Using SIESTA 5.4.2 and WC, a series of runs was performed on La (P6_3/mmc) to locate the biaxial strain in the (0001) plane at which its mean nearest-neighbour distance equals 3.6502 Å within 0.0010 Å. Results can be obtained at -2, -1, 0, +1 and +2 %, but not at intermediate or further settings.

A first calculation at +1 % gives a value of 3.6464 Å. So far the value is too low. It is known that stretching a crystal usually moves its atoms apart. The search therefore continues with +2 %, and the result is 3.6501 Å. This result is close enough to the target, within the stated tolerance, and the search ends at this point.